To find a crystal among 8 crystals with the wurtzite structure with a mean nearest-neighbour distance of 2.0575 Å to within 0.0300 Å, sequential revPBE+D3 calculations were carried out in GPAW. The table below gives the known mean atomic mass of each candidate.

```
candidate  mean atomic mass (u)
AlAs                         51
AlN                          20
GaN                          42
ZnTe                         96
BAs                          43
InAs                         95
ZnS                          49
InN                          64
```

Candidates were chosen according to earlier findings for crystals with the wurtzite structure, in which a higher mean atomic mass mostly accompanied a larger mean nearest-neighbour distance.

The calculation for ZnTe, the first candidate, yielded 2.6329 Å. The result exceeded the target, so a candidate with a lower mean atomic mass was calculated next. For BAs, with 43 u, the result was 2.0712 Å. This value fell within the tolerance, so the crystal was accepted and the search was concluded.